The target was a transverse speed of sound of 2.020 km/s, within 0.060 km/s, among 11 crystals that contain selenium. Calculations used LDA in GPAW 26.7.0, one candidate at a time. The table below gives the known mean atomic mass of every candidate.

\begin{tabular}{lrr}
\hline
candidate & structure & mean atomic mass (u) \\
\hline
CdSe & zinc blende & 96 \\
Cd2SeS & R3m & 84 \\
SnPb2TeSe2 & I4/mmm & 136 \\
NaLiSe & P4/nmm & 36 \\
GeSe & rock salt & 76 \\
Mg3ZnSe4 & P4/mmm & 57 \\
Zn3HgSe4 & P-43m & 89 \\
LiGaSe2 & I-42d & 59 \\
Cd3HgTe2Se2 & Pmm2 & 119 \\
HgCdSe2 & P-4m2 & 118 \\
InTlSe2 & I4/mcm & 119 \\
\hline
\end{tabular}

Earlier results for crystals that contain selenium showed that those with a higher mean atomic mass mostly had a lower transverse speed of sound. This trend guided the choice of candidates.

1. The first candidate was SnPb2TeSe2, with a calculated transverse speed of sound of 1.928 km/s.
2. Since the value fell short of the target, Cd3HgTe2Se2 was chosen for its lower mean atomic mass of 119 u. Its result was 1.500 km/s.
3. The result for Cd3HgTe2Se2 moved away from the target, against the rule of thumb, so the mean atomic mass was not all that counted. The search continued. Since the value fell short of the target, Zn3HgSe4 was chosen for its lower mean atomic mass of 89 u. Its result was 1.991 km/s.

The result for Zn3HgSe4, 1.991 km/s, met the target of 2.020 km/s. The search ended after three runs.